Adjustment of pressure for a prescribed lattice parameter c of TiWC (P3m1)

The pressure at which the lattice parameter c of TiWC (P3m1) comes to 4.805 Å, within 0.003 Å, is sought. Calculations were performed with r2SCAN in VASP 6.6.1. No settings other than 0, 2.5, 5 and 10 GPa were considered in the calculations.

At 0 GPa, the first run yields 4.820 Å.

The next run used 2.5 GPa, which gave 4.805 Å. This setting was chosen on the side indicated by physics, since pressure usually shortens the lattice parameters and the preceding value was too high. The target 4.805 Å is thereby reached within the tolerance, and no further runs were made.